Tuning the electron affinity of Ge (diamond) by thickness of a hydrogen-capped film with (110) faces

Which thickness of a hydrogen-capped film with (110) faces gives Ge (diamond) an electron affinity of 3.590 eV, within 0.030 eV? Runs with rSCAN in GPAW are used to find it. The input structures had been relaxed with PBEsol. Runs are available only at 4, 6, 8 and 10 Å.

The first setting is 8 Å. It gives 3.436 eV.

The value falls short of the target. With only one run the direction is unclear. At 4 Å, the second run gives 3.007 eV.

The result moved away from the target. A run on the other side, at 10 Å, gives 3.596 eV.

The target of 3.590 eV is reached within the tolerance. The search ends here after three runs.